**Worked example: choosing among crystals with the Heusler structure by lattice parameter a**

We want to find, among 12 crystals with the Heusler structure, a crystal with a lattice parameter a of 5.9108 Å, allowing 0.0200 Å either way. The lattice parameter a is calculated one candidate after another with r2SCAN+rVV10 in VASP. Each candidate is listed below together with its mean atomic mass, which is known beforehand.

| candidate | mean atomic mass (u) |
|---|---|
| VAlOs2 | 114.6 |
| CuPd2Sn | 98.8 |
| Al2AuPd | 89.3 |
| TaAlOs2 | 147.1 |
| FeCoNi2 | 58.0 |
| AlOs2Mo | 125.8 |
| LiPt2Sn | 129.0 |
| NbAlOs2 | 125.1 |
| CuAu2Sn | 144.0 |
| AlRu2W | 103.2 |
| Li2AuPd | 79.3 |
| Ni2CuSn | 74.9 |

Earlier results give a useful hint here. For crystals with the Heusler structure, a higher mean atomic mass mostly goes together with a larger lattice parameter a, so we can use the mean atomic mass of each candidate to guide the choice. Beginning with AlRu2W, we find 6.0846 Å. The value lies above the target, so the next candidate should have a lower mean atomic mass. We take Li2AuPd, with 79.3 u, and obtain 5.9862 Å. Joining the last two results by a straight line, we expect the target near a mean atomic mass of 61.0 u. The closest remaining candidate is FeCoNi2, at 58.0 u, which yields 5.6273 Å. The straight line through the two latest results meets the target at a mean atomic mass of about 74.8 u. Among the remaining crystals Ni2CuSn, with 74.9 u, is closest, and its result is 5.9029 Å. This crystal is therefore the one we were looking for.